At which pressure does the lattice parameter a of YAgSO (I-4m2) reach 5.1184 Å, within 0.0040 Å? Calculations with PET-MAD-S 1.6 in UPET answer this. The available settings are limited to 0, 2, 4 and 6 GPa.

At 0 GPa, the first result is 5.1757 Å. So far the value was too high. The next setting, 2 GPa, lies on the side indicated by the fact that pressure usually shortens the lattice parameters. Its result was 5.1448 Å.

A straight line through the last two runs reaches the target at about 3.7 GPa. The nearest available setting, 4 GPa, gives 5.1159 Å. The target of 5.1184 Å is met within the tolerance, and the search is complete.